# Biaxial strain in the (100) plane required for a target density in Zn2CdHgS4 (Cm)

For Zn2CdHgS4 (Cm), the biaxial strain in the (100) plane is sought at which the density equals 5.335 g/cm³ to within 0.010 g/cm³. The runs are done with AM05 in SIESTA. The available settings are limited to -3, -2, -1 and 0 %.

At 0 %, the first result is 5.273 g/cm³.

It is known that stretching a crystal usually lowers its density. The value so far being too low, −1 % was chosen next and gave 5.338 g/cm³.

This is within the tolerance. The search ends after two runs.